## Adjusting biaxial strain in the (001) plane to bring Sr2Ti2Sb2OF2 (I4/mmm) to a target mean nearest-neighbour distance

For Sr2Ti2Sb2OF2 (I4/mmm) I look for the biaxial strain in the (001) plane that brings the mean nearest-neighbour distance to 2.4174 Å, give or take 0.0020 Å, using r2SCAN in VASP. The settings available to me are -1, 0, +1 and +2 %, and no others.

Run 1, at +1 %, gives 2.4388 Å. The value so far is too high. Since stretching a crystal usually moves its atoms apart, I moved to 0 %, which gives 2.4281 Å. The linear estimate from the last two runs is about -1.0 %. Nearest setting available: -1 %. Result: 2.4174 Å. The result matches the target of 2.4174 Å closely enough, so I end the search.